Target: a density of 7.012 g/cm³, within 0.010 g/cm³, for HfPtS4 (P2/m). Setting varied: strain along [100] under uniaxial stress. Method: MACE-MPA-0+D3(BJ) in MACE 0.3.16. The accessible settings are limited to -2, -1, 0, +1 and +2 %.

The search starts at +1 %, which gives 6.919 g/cm³. It is known that stretching a crystal usually lowers its density. The value so far is too low, so the search continues with -1 %, which yields 7.018 g/cm³. The value falls within the tolerance, and no further runs are needed. Exactly 7.012 g/cm³ would follow at about -0.88 %, by interpolation between the runs.